# LiS (P6_3/mmc): share of S replaced by Se needed for a given mean nearest-neighbour distance

LiS (P6_3/mmc), mean nearest-neighbour distance. Want 2.42 Å, within 0.01 Å. Will scan share of S replaced by Se. PET-OMat-S calculations in UPET. Settings are limited to 0, 25, 50, 75 and 100 %. Other values cannot be run.

First run at 100 %: 2.61 Å. The first run used the setting at one end of the range. Its value was too high. Only settings on one side are left, so 50 % is next. It gives 2.48 Å. From a straight line through the last two results: about 27 %. Nearest setting, 25 %, gives 2.42 Å. This meets the target of 2.42 Å. Done after three runs.

Full list of runs, in sequence:

```
share replaced (%)  mean nearest-neighbour distance (Å)
100                                                2.61
50                                                 2.48
25                                                 2.42
```